Finding the biaxial strain in the (001) plane that gives BaTiO3 (cubic perovskite) a target band gap

The aim is to find the biaxial strain in the (001) plane that brings the band gap of BaTiO3 (cubic perovskite) to 1.59 eV, within 0.01 eV. Each run is a PBEsol calculation in CP2K. Before these calculations, all structures were relaxed with PBE. For reference, the available settings are 0, +1, +2 and +3 %, and no others.

The search starts at 0 %, with a result of 1.64 eV.

A value above the target at the outermost setting leaves settings on one side only. The next, +2 %, yields 1.53 eV.

A linear estimate based on the two most recent runs points to about +0.9 %. Running at the nearest setting, +1 %, gives 1.59 eV.

The value is now close enough to 1.59 eV, and the search ends after three runs.

Each run mentioned above is listed here, from first to last.

| strain (%) | band gap (eV) |
|---|---|
| 0 | 1.64 |
| 2 | 1.53 |
| 1 | 1.59 |